This section determines the pressure at which Ba2TaBiS6 (Fm-3m) attains a band gap of 0.91 eV, within 0.01 eV, using PBEsol calculations carried out in PySCF. Calculations are available at 0, 2, 4 and 8 GPa and at no other settings.

The search opens with a run at 0 GPa, which gives 0.93 eV. Too high a value from the first run, made at the end of the available range, leaves only one direction open. The next run therefore uses 4 GPa and gives 0.89 eV. Fitting a straight line to the last two runs gives an estimate of about 2.0 GPa for the target. With 2 GPa as the nearest available setting, the result is 0.91 eV. This meets the target: at 2 GPa, the value is 0.91 eV, after three runs in total.